**Finding the share of Se replaced by S at which InAgSe2 (I-42d) reaches a target lattice parameter a**

Which share of Se replaced by S gives InAgSe2 (I-42d) a lattice parameter a of 6.123 Å? We accept results within 0.010 Å. The calculations use VASP with PBE. We can only run the calculation at 0, 25, 50, 75 and 100 %. No other settings are available.

Our first calculation is at 75 %. It yields 5.990 Å. This is too low. One run does not show which way to go, so we try 50 %. It gives 6.048 Å. By a straight line through the last two runs, the target lies near 18 %. The nearest setting is 25 %. It yields 6.124 Å. The value matches 6.123 Å within the tolerance, and no further run is needed.